For SrMgSe2 (R-3m), the question was at which biaxial strain in the (0001) plane its strain normal to the plane would equal -0.6 %, within 0.1 %. It was answered with PET-OMat-S+D3(BJ) calculations run in UPET. No runs were possible at settings other than -1.5, -0.75, +0.75 and +1.5 %.

The first run, at -1.5 %, gave 1.1 %. At this point the result was too high. It is known that a crystal that is stretched in a plane usually gets thinner across it, so the search moved to +0.75 %. This gave -0.6 %. The result matched the target of -0.6 % within the tolerance, and no further runs were made.